# Finding the pressure at which Ti (hcp) reaches a set lattice parameter a

At which pressure does the lattice parameter a of Ti (hcp) reach 2.92 Å, within 0.01 Å? MEAM calculations in LAMMPS answer this. No setting other than 0, 3, 6, 9 and 12 GPa can be run.

Run one, at 0 GPa: 2.95 Å. So far the result is too high. Because pressure usually shortens the lattice parameters, the search moves to 6 GPa. The result there is 2.90 Å. By a linear estimate the target lies at about 3.6 GPa. The run at 3 GPa, the nearest setting, gives 2.92 Å. This matches the target within the tolerance. The search ends here, after three runs.